We require the strain along [11-20] under uniaxial stress that brings the minimum direct gap of AlP (wurtzite) to 3.126 eV (tolerance 0.020 eV). Runs were made with the unnamed plane-wave code at the HSE06 level. The crystal structures were relaxed beforehand with PBEsol. The settings that can be calculated are 0, +1, +2 and +3 %. Values in between cannot be run.

We began at 0 %, which gives 3.242 eV. Because the first setting was at the edge of the range and its value was too high, the remaining settings all lie in one direction. +1 % follows and returns 3.137 eV. That is close enough to the target, and the search stops at this point.